Which of 13 crystals that contain carbon comes to a density of 12.35 g/cm³, within 0.30 g/cm³, was determined through successive PBE calculations in VASP, one candidate per run.

The candidates are listed below together with their known mean atomic masses.

```
candidate	mean atomic mass (u)
HfTa2C3 (P-3m1)	96
Si5GeC6 (P3m1)	24
Hf4C3 (I4/mmm)	107
ZrTaCN (R3m)	75
VTlC2 (R3m)	70
SnGeSiC (Pmm2)	58
TiV4CN4 (P3m1)	32
LuAlHgC2 (P-4m2)	85
HfWCN (P3m1)	97
Mo2C (Pbcn)	68
Zr3CN2 (C2/m)	52
Cd3Pb3B2C2 (P-6m2)	100
Ta6AlSiC4 (P-6m2)	99
```

Among crystals that contain carbon, a higher mean atomic mass has in earlier results mostly gone with a higher density, which served as a guide in choosing the next candidate. For VTlC2, the first crystal calculated, the density is 7.83 g/cm³. Since the value falls short of the target, the next candidate is Hf4C3, whose mean atomic mass is higher at 107 u. Its result is 12.49 g/cm³. This crystal is therefore the one that was sought, and the search ended there.